The goal is the strain along [11-20] under uniaxial stress at which MoP (WC type) has a mean nearest-neighbour distance of 2.4637 Å, to within 0.0007 Å. Each run uses PBE in CP2K. Calculations can be done for -3, -2, -1 and 0 % and for no other setting.

The first setting tried is -3 %. It yields 2.4550 Å. The result is too low, and stretching a crystal usually moves its atoms apart. So -1 % is the next setting. It yields 2.4641 Å. The target is met at -1 %, with 2.4641 Å. That took two runs in total.